The 11 crystals that contain cobalt considered here are calculated one at a time with PBEsol in VASP 6.6.1, until one gives a formation energy of -0.31 eV/atom within 0.05 eV/atom. The candidates and their known mean atomic masses are listed here.

```
candidate      structure  mean atomic mass (u)
AlGaFe2Co4        P4/nmm                 55.52
Co3NiSi8           Pm-3m                 38.35
Mn3CoNi2Pt2         C2/m                 91.41
Mn4CoNiCu2Sb4      I-42m                 79.29
CoCuSeO              R3m                 54.36
LiAlCo2O4           C2/m                 26.97
AlFeCo2             Cmcm                 50.17
CoNiRu                Cm                 72.90
Co4NiSi10           R-3m                 38.35
Rb2ZnCoCl6         P-3m1                 50.79
In2CoNiBi2           R3m                127.54
```

In earlier results for crystals that contain cobalt, those with a higher mean atomic mass have mostly shown a higher formation energy. The search makes use of this. Starting with Mn4CoNiCu2Sb4, one obtains -0.01 eV/atom. With the result above the target, AlGaFe2Co4 follows, having a mean atomic mass of 55.52 u, which is lower. Its result is -0.30 eV/atom. That result is within the tolerance, and this crystal is therefore the one sought.